### A crystal with a chosen density among crystals that contain titanium

Using PBE in VASP, we calculate the density of 12 crystals that contain titanium one after another until one reaches 9.07 g/cm³ within 0.20 g/cm³. The table below lists the mean atomic mass of each candidate, which is known beforehand.

| candidate | structure | mean atomic mass (u) |
|---|---|---|
| TiTa | P4/nmm | 114.4 |
| MgTiCd | P-6m2 | 61.5 |
| TiRu2 | P6/mmm | 83.3 |
| Ti3TaSi8 | C222 | 45.8 |
| Ti3Al | Pmma | 42.6 |
| Ti3Pd5 | P4/mmm | 84.5 |
| Ti4Ru | Im-3m | 58.5 |
| Ti3Al4Ni | P4/mmm | 38.8 |
| Ti2TeS | P6_3/mmc | 63.8 |
| TiNCl | Pmmn | 32.4 |
| TiHg3Sb2 | P6/mmm | 148.9 |
| Ti2C | rutile | 35.9 |

The choice follows a trend from earlier results for crystals that contain titanium: those with a higher mean atomic mass mostly show a higher density.

Starting with TiHg3Sb2, we find a density of 9.35 g/cm³. This is too high, so we turn to a crystal with a lower mean atomic mass: TiTa, with 114.4 u, gives 10.67 g/cm³. For TiTa, the value departs from the target instead of approaching it, so mean atomic mass only partly guides the choice. We proceed with further candidates. To bring the value down, we select Ti3Pd5, whose mean atomic mass of 84.5 u is lower, and obtain 8.95 g/cm³. With this result, the search finds the crystal that matches the target of 9.07 g/cm³.